The aim is to find the share of Ag replaced by Au that brings the maximum zone-centre vibration frequency of Ag (fcc) to 160 cm⁻¹, to within 1 cm⁻¹. Each run is a calculation with PBEsol in VASP. Calculations are available only at 0, 25, 50, 75 and 100 %.

The calculation at 50 %, the first in the series, gives 169 cm⁻¹. The result lies above the target. Since one run cannot show the direction, a second one is made at 75 %. It yields 160 cm⁻¹. This meets the target of 160 cm⁻¹ within the tolerance, which ends the search.